### Adjusting biaxial strain in the (111) plane to reach a given mean nearest-neighbour distance in CoSi2 (fluorite)

Task: find the biaxial strain in the (111) plane at which the mean nearest-neighbour distance of CoSi2 (fluorite) reaches 2.2986 Å, within 0.0010 Å. Calculations with PBE in GPAW answer this. Only the following settings are available for runs: -2.25, -1.5, -0.75 and 0 %.

Run 1 is at -0.75 %: 2.3165 Å. The value is too high. Since stretching a crystal usually moves its atoms apart, the next run uses -1.5 %, which gives 2.3076 Å.

A straight line through the last two runs reaches the target near -2.26 %. The nearest available setting, -2.25 %, gives 2.2993 Å. That meets the target within the tolerance. The search stops here after three runs.

The following table summarizes each run in the sequence in which it was carried out.

```
strain (%),mean nearest-neighbour distance (Å)
-0.75,2.3165
-1.5,2.3076
-2.25,2.2993
```